**The thickness of a hydrogen-capped film with (0001) faces at which C (P6_3/mmc) reaches a given band gap**

At which thickness of a hydrogen-capped film with (0001) faces does the band gap of C (P6_3/mmc) reach 2.45 eV, within 0.02 eV? Calculations with PW91 in GPAW answer this. We are restricted to the settings 4.1, 8.3, 12.4 and 16.5 Å, since these are the only ones for which calculations can be run.

The first run, at 12.4 Å, gives 2.53 eV.

Too high, then. To learn which way the value moves, a second run is made at 16.5 Å, yielding 2.46 eV.

The target of 2.45 eV is thus met within the tolerance, and the search ends.